### Matching a wanted band gap across crystals of three elements

Goal: a band gap of 1.078 eV, within 0.080 eV, among 12 crystals of three elements. Candidates are calculated singly with LDA in PySCF. All calculations start from structures that had been relaxed with PBEsol. The mean atomic mass of each candidate is already known and is listed below.

| candidate | structure | mean atomic mass (u) |
|---|---|---|
| Si4Ge5Sn3 | P3m1 | 69.30 |
| SiGe5N8 | R-3m | 35.95 |
| TbInAs | P-6m2 | 116.22 |
| Ge2SeS | Cm | 64.07 |
| AlGa2Sb3 | P6_3mc | 88.62 |
| B2SbP | P-4m2 | 43.59 |
| HgCdSe2 | P3m1 | 117.74 |
| CsPbCl3 | cubic perovskite | 89.29 |
| Ba2NCl | R-3m | 81.03 |
| BaZrTe3 | P6_3/mmc | 122.27 |
| ZnHgS2 | P3m1 | 82.52 |
| Ca4S3O | Pm-3m | 34.06 |

Earlier results for crystals of three elements show that those with a higher mean atomic mass mostly have a smaller band gap. This guides the choice of the next candidate.

Starting with HgCdSe2, the band gap comes out as 0.000 eV. The value falls short of the target. A crystal with a lower mean atomic mass is next, Ba2NCl with 81.03 u, and it gives 1.045 eV. This is the crystal sought. It was found after two runs.